This section determines the strain along [11-20] under uniaxial stress at which RuMo (WC type) has a uniaxial stress of −3.2 GPa, within 0.6 GPa, using PBEsol in GPAW 26.7.0. Runs are restricted to -2, -1, +1 and +2 %, and no intermediate settings can be computed.

The first run, at +1 %, gives 2.8 GPa.

Because more stretching needs more tensile stress, a value that is too high calls for a move toward −2 %. The run there gives −7.4 GPa.

According to a straight line through the last two runs, about −0.8 % should meet the target. The run at −1 %, the closest setting, gives −3.4 GPa.

With this, the search is complete after three runs.

Below, the runs appear in the sequence in which they were carried out.

| strain (%) | uniaxial stress (GPa) |
|---|---|
| 1 | 2.8 |
| −2 | −7.4 |
| −1 | −3.4 |